This search determines the pressure that gives ZnF2 (rutile) a band gap of 6.167 eV within 0.007 eV. Each run is an HSE06@PBE calculation in GPAW. Geometries come from a prior relaxation with PBEsol. Results can be obtained for 0, 3, 6, 9 and 12 GPa, and for no setting in between or beyond.

The first run, at 0 GPa, gives 6.081 eV. Starting from an extreme setting gave a value that is too low. That leaves settings on one side only, and the next run, with 3 GPa, gives 6.144 eV.

The previous step did not go far enough, so 6 GPa is tried next, with the result 6.181 eV. The search ends without a setting inside the tolerance. Of the two neighbours 3 GPa and 6 GPa, which bracket 6.167 eV, the closer result comes from 6 GPa, with 6.181 eV. Interpolating linearly between them gives about 4.9 GPa.